## Crystals that contain sodium: selection of a candidate by linear thermal expansion coefficient at 300 K

Among 14 crystals that contain sodium, one with a linear thermal expansion coefficient at 300 K within 1.00 ×10⁻⁶/K of 31.09 ×10⁻⁶/K is sought. Calculations are performed with PBEsol in Quantum ESPRESSO for a single candidate at a time.

The Debye temperature of each candidate is known from earlier calculations and is listed below.

| candidate | elastic Debye temperature (K) |
|---|---|
| NaLiSe (P4/nmm) | 316.5 |
| Na2MgZnAs2 (P-4m2) | 300.7 |
| NaAlSi (P4/nmm) | 374.3 |
| NaMgSb (P4/nmm) | 241.1 |
| NaMgAs (P4/nmm) | 310.1 |
| Na3As (P6_3/mmc) | 273.3 |
| Na3LiTe2 (Pn-3m) | 196.8 |
| BaNa2 (P6_3/mmc) | 150.0 |
| NaNbSe2 (P6_3/mmc) | 333.4 |
| NaLiSe (half-Heusler) | 255.3 |
| NaReO4 (I4_1/a) | 218.0 |
| NaAlGe (half-Heusler) | 384.5 |
| NaNO3 (R-3c) | 352.2 |
| NaLi2Co3O6 (C2/m) | 686.2 |

Since earlier results for crystals that contain sodium show a smaller linear thermal expansion coefficient at 300 K mostly where the Debye temperature is higher, the candidates are chosen with this in view.

For NaAlGe, the first candidate, the linear thermal expansion coefficient at 300 K comes out as 17.30 ×10⁻⁶/K. This is too low, so a crystal with a lower Debye temperature is taken next. The choice is Na3LiTe2, with a Debye temperature of 196.8 K, and it gives 30.81 ×10⁻⁶/K. This crystal therefore meets the target of 31.09 ×10⁻⁶/K, and the search concludes after two runs.